At which thickness of a film with (11-20) faces does the electron affinity of LiAlO2 (R-3m) come to 2.526 eV, within 0.020 eV? This is determined from PBEsol+D3(BJ) calculations carried out in SIESTA. Prior to these calculations, all structures were relaxed with PBE. Calculations can be carried out only at 4.2, 5.7, 7.1 and 8.5 Å.

At 7.1 Å, the first calculation yields 2.447 eV. This is below the target. To establish which way the value changes, a second run is made at 4.2 Å, with the result 2.845 eV. Since the results at 4.2 Å and 7.1 Å bracket the target, an intermediate setting, 5.7 Å, is chosen next. The value there is 2.527 eV. The target, 2.526 eV, is thus reached within the tolerance after three runs.